We search for the biaxial strain in the (001) plane that brings the strain normal to the plane of Nb2W3 (Fmmm) to 2.8 %, within 0.3 %, using AM05 calculations in SIESTA. The available settings are limited to -3, -1.5, +1.5 and +3 %.

A first run at +1.5 % gives -1.5 %. The value so far is too low. Since a crystal that is stretched in a plane usually gets thinner across it, the next setting is -1.5 %, which gives 1.5 %. By linear estimate from the last two runs, the target lies at about -2.8 %. The run at -3 %, the nearest setting available, gives 3.0 %. This satisfies the target within tolerance, and the search ends.